## Search of crystals that contain potassium for a given elastic constant C12

Search across 12 crystals that contain potassium. Target elastic constant C12: 25.7 GPa ± 1.0 GPa. Each candidate is run with PBEsol in GPAW.

Earlier calculations supply mean nearest-neighbour distance for all candidates, listed below.

```
candidate	structure	mean nearest-neighbour distance (Å)
KMgSb	P4/nmm	3.13
KTlBr2	P-3m1	3.27
CsKMgSe2	P-4m2	2.98
K2AgBr3	P-3m1	3.06
KYS2	R-3m	2.84
KSn2AsBr2	P-6m2	3.06
Rb2KAlF6	Fm-3m	2.15
KAlO2	Fd-3m	2.14
CsKZnSe2	P-4m2	2.91
CsKPtF6	F-43m	2.20
KCdP	P4/nmm	2.91
K2SrC2O6	R-3m	1.68
```

The choice follows a trend seen before in crystals that contain potassium. A larger mean nearest-neighbour distance there mostly means a lower elastic constant C12.

First candidate: KCdP. Elastic constant C12: 14.3 GPa.

This lies below the target. A crystal with a smaller mean nearest-neighbour distance is tried next: KYS2, at 2.84 Å. The result is 26.1 GPa.

This crystal meets the target within tolerance. The search stops here.